Calculations with PBE in GPAW 26.7.0, one candidate at a time, are used to find which of 10 crystals of three elements has a minimum direct gap of 2.0 eV, within 0.1 eV. The crystal structures used here had been relaxed beforehand with PBEsol.

The following table gives the known mean atomic mass of each candidate.

| candidate | mean atomic mass (u) |
|---|---|
| Hf3Si3N8 (C2) | 52.3 |
| Ga2HgSe4 (I-4) | 93.7 |
| AlGaO3 (R3) | 28.9 |
| SiGe3O8 (Immm) | 31.2 |
| CuAsSe2 (R3m) | 74.1 |
| Ba2TiO4 (I4/mmm) | 55.2 |
| NaH2N (Fddd) | 9.8 |
| WTeO6 (P4/mmm) | 50.9 |
| CaHfO3 (cubic perovskite) | 53.3 |
| Zr3Ge3N8 (Imm2) | 43.1 |

Among crystals of three elements, a higher mean atomic mass mostly goes with a smaller minimum direct gap, according to earlier results. This helps us choose the next candidate. The first candidate is Ga2HgSe4, and its minimum direct gap comes out as 1.1 eV. This is too low, so we turn to a crystal with a lower mean atomic mass: CuAsSe2, with 74.1 u. It gives 0.7 eV. The result for CuAsSe2 moved away from the target, against the rule of thumb. So the mean atomic mass is not all that counts, and we continue. Since the value is too low, we look for a lower mean atomic mass. WTeO6, at 50.9 u, gives 1.2 eV. From a straight line through the last two results we estimate a mean atomic mass of 13.8 u. The nearest candidate left is NaH2N, with 9.8 u, giving 2.0 eV. Since this crystal meets the target, the search is finished after four runs.